At what share of B replaced by P does the lattice parameter b of Fe3CoB4 (Pm) come to 3.1065 Å (within 0.0200 Å)? To find out, we ran PBE calculations in VASP 6.6.1. Runs can only be done at the following settings: 0, 6.25, 12.5 and 25 %.

Starting at 25 %, we get 3.1736 Å. The first run already used the setting at one end of the range, and the result came out too high. That leaves only the settings on one side, so the next run uses 6.25 %, which gives 3.0093 Å.

A linear estimate based on the last two runs lands at about 17.3 %. The run at the nearest setting, 12.5 %, gives 3.0539 Å. The search ends without a match. The target of 3.1065 Å lies between the results for 12.5 % and 25 %, which are neighbouring settings, but neither result is within the tolerance. The closest is 12.5 % with 3.0539 Å. A straight line between the two results would reach the target at about 18.0 %.

Every run from the steps above, in order:

| share replaced (%) | b (Å) |
|---|---|
| 25 | 3.1736 |
| 6.25 | 3.0093 |
| 12.5 | 3.0539 |